**Screening films with (110) faces for a target ionisation energy**

Which of 12 films with (110) faces has an ionisation energy of 4.797 eV, within 0.060 eV? The ionisation energy is calculated for one candidate at a time with WC in GPAW. All calculations start from geometries previously relaxed with PBE.

Previous calculations give the following band gaps for the candidates.

```
candidate	crystal structure	film	band gap (eV)
ZrHfO4(110)	I4_1/a	7.2 Å	3.6
InSb(110)	zinc blende	14.1 Å	0.4
InAs(110)	zinc blende	17.5 Å	0.3
Pb2SeS(110)	P4/mmm	12.2 Å	1.0
ZnSe2(110)	Pa-3	4.5 Å	1.0
CdSe(110)	zinc blende	13.2 Å	1.1
Ga3B2N5(110)	–	8 Å, B at the surface	1.0
GaP(110)	zinc blende	7.8 Å	1.3
SiO2(110)	C222_1	13.2 Å	1.6
K2BrCl(110)	P4/mmm	13.1 Å	4.6
PbS(110)	rock salt	8.5 Å	1.3
SnS2(110)	Fd-3m	5.3 Å	1.1
```

Previous calculations on films with (110) faces show that a higher ionisation energy is mostly found together with a larger band gap. The next candidate is chosen with this in mind.

The search starts with Ga3B2N5(110), and the result is 6.079 eV.

The last value being too high, InAs(110) follows, with a smaller band gap of 0.3 eV. It returns 4.761 eV.

The search concludes with InAs(110), which gives 4.761 eV. In all, two runs were made.